**A search over biaxial strain in the (100) plane for a target mean nearest-neighbour distance in Sn3SeS2 (Immm)**

The question is at which biaxial strain in the (100) plane the mean nearest-neighbour distance of Sn3SeS2 (Immm) reaches 2.865 Å, within 0.003 Å. We answer it with PBEsol calculations in VASP. Each run must use one of the settings -3, -2, -1 and 0 %. Other settings are not available.

The first run, at −2 %, gives 2.855 Å. Known from physics: stretching a crystal usually moves its atoms apart. With the current value too low, the search moves to −1 % and obtains 2.871 Å. Between −2 % and −1 % there is no further setting to try. Their results bracket the target of 2.865 Å, but neither lies within the tolerance, so the search stops here. We report −1 % as the closest, with 2.871 Å, and note that a linear interpolation places the target at about −1.4 %.